## Biaxial strain in the (001) plane as a control parameter for the maximum zone-centre phonon frequency without LO shift of InAg (P4/mmm)

The question addressed here is the biaxial strain in the (001) plane needed for the maximum zone-centre phonon frequency without LO shift of InAg (P4/mmm) to reach 130.35 cm⁻¹ within 0.90 cm⁻¹. It is answered by LDA calculations run in VASP. Calculations are available only at 0, +1.2, +2.4 and +3.6 %.

At +1.2 %, the starting point, the value is 128.64 cm⁻¹. Since the result is too low and its dependence on the setting is not yet known, a second run follows at +2.4 %. It yields 126.05 cm⁻¹. A linear estimate from the last two runs places the target near +0.4 %. The closest setting that can be used is 0 %, and it yields 133.12 cm⁻¹. Between 0 % and +1.2 % no further setting is available, and neither of their results lies within the tolerance of the target value. The target, 130.35 cm⁻¹, would be reached at about +0.7 % on a straight line between them. The closest result is that of +1.2 %, 128.64 cm⁻¹.